A target electron affinity of 2.581 eV for BN (wurtzite), within 0.003 eV, is approached by varying the thickness of a film with (10-10) faces, with each run computed using PBE in VASP. All calculations were carried out on structures previously relaxed with PBEsol. Runs could be performed at 4.4, 6.6, 8.8 and 11 Å only.

The first run, at 11 Å, gives 2.589 eV. The value from the first run at an extreme setting was found to be too high, which left settings on one side only. 6.6 Å was taken next and gave 1.262 eV. A setting between 6.6 Å and 11 Å, where the target is bracketed, is tried next: at 8.8 Å, 2.581 eV is obtained. The tolerance is therefore satisfied, and the search was completed after three runs.